## A search of crystals that contain tin for a specified maximum zone-centre phonon frequency without LO shift

We sought, among 12 crystals that contain tin, a crystal with a maximum zone-centre phonon frequency without LO shift of 381 cm⁻¹ to within 20 cm⁻¹. Candidates were calculated one after another with LDA using the unnamed plane-wave code. Values of the bulk modulus from earlier calculations are collected for all candidates in the following table.

| candidate | bulk modulus (GPa) |
|---|---|
| SrCaSn2O6 (P4/mmm) | 174.70 |
| SiGeSn2 (Pmm2) | 59.14 |
| Mn3Ge2Sn (P6/mmm) | 152.86 |
| Si2Ge3Sn (P3m1) | 72.24 |
| SiSn3C4 (P-43m) | 162.83 |
| HfSnPb2O6 (C2/m) | 179.27 |
| SiGe2SnPb8 (I4/mmm) | 48.92 |
| Si3Sn (P-4m2) | 78.62 |
| GeSn (zinc blende) | 56.11 |
| Zn6SnO8 (Fm-3m) | 168.54 |
| CaCoNiSn2 (I-4m2) | 87.79 |
| SiGe2SnO8 (Cmm2) | 253.11 |

The choice of candidates was guided by earlier results for crystals that contain tin, in which a higher bulk modulus mostly goes with a higher maximum zone-centre phonon frequency without LO shift.

The search started with HfSnPb2O6, whose maximum zone-centre phonon frequency without LO shift comes out as 780 cm⁻¹.

As the result exceeds the target, we turned to a crystal with a lower bulk modulus, namely Si2Ge3Sn (72.24 GPa), which yields 394 cm⁻¹.

This agrees with the target of 381 cm⁻¹ within the tolerance, so this crystal is the one sought, identified after two runs.